Here the target is a strain normal to the plane of 1.18 % for Y2Sc5GaN8 (P4/mmm), within 0.10 %, and the quantity we vary is the biaxial strain in the (001) plane. Calculations are done with PBEsol in VASP 6.6.1. Keep in mind that calculations are available only at -2, -1, +1 and +2 %, so the answer has to be one of these settings.

We start at +1 % and obtain -0.58 %. So far the result is too low. Recall that a crystal that is stretched in a plane usually gets thinner across it. Following that, we try -1 % next and obtain 0.60 %. Drawing a straight line through the last two results, we expect the target at about -2.0 %. The nearest setting we can use is -2 %, and it gives 1.23 %. The target is met within the tolerance, and the search is complete.